For Al2O3 (R-3c), a change in volume per atom of −3.95 % is wanted, with a tolerance of 0.10 %. The pressure is changed from run to run, and the change in volume per atom is calculated each time with rigid-ion Morse in LAMMPS 22 Jul 2025. The choice of settings is limited, since a run can be set up only at 3, 6, 9 and 12 GPa.

At 3 GPa, the first run gives −1.06 %. The first run was made at an end of the range, and the value obtained was too high. Only the settings on one side therefore remain, so 6 GPa is tried next. It gives −2.07 %. If a straight line is drawn through the last two results, the target is reached at about 11.6 GPa. The run is made at the nearest available setting, 12 GPa, and gives −3.93 %. The difference from the target, −3.95 %, is now within the tolerance, so the search can be ended.